Calculations with r2SCAN+D3(BJ) in the unnamed code determine at which share of Sn replaced by Si the density of Li2SnF6 (P321) reaches 4.1 g/cm³ within 0.1 g/cm³. Calculations are available only at 0, 33.3, 66.7 and 100 %.

Starting at 66.7 %, the result is 3.4 g/cm³. Too low, but with one run the direction is unknown. A second run at 100 % gives 3.0 g/cm³. A linear estimate from the last two runs puts the target at about 8 %. The nearest setting available is 0 %, which gives 4.1 g/cm³. The target of 4.1 g/cm³ is thus met within tolerance, after three runs.